The maximum zone-centre phonon frequency without LO shift of VS2 (CdI2 type) as a function of the biaxial strain in the (0001) plane

The question is at which biaxial strain in the (0001) plane the maximum zone-centre phonon frequency without LO shift of VS2 (CdI2 type) reaches 424.16 cm⁻¹, within 2.00 cm⁻¹. Calculations with LDA in CP2K 2026.2 provide the answer. Calculations are available only at 0, +1.2, +2.4 and +3.6 %, so the search is confined to these settings.

The search begins at 0 %, where the value is 457.54 cm⁻¹. With the first run placed at one end of the range of settings and its result too high, the remaining candidates all lay on one side, and the following run, at +1.2 %, gave 441.74 cm⁻¹.

Drawing a straight line through the last two points suggests a setting of about +2.5 %. The calculation at +2.4 %, the nearest possible value, gives 423.99 cm⁻¹. This lies within the tolerance, and the search ended there.

All runs mentioned in the preceding account are summarized below in their original order.

\begin{tabular}{lr}
\hline
strain (\%) & max. phonon at Γ, no LO shift (cm⁻¹) \\
\hline
0 & 457.54 \\
1.2 & 441.74 \\
2.4 & 423.99 \\
\hline
\end{tabular}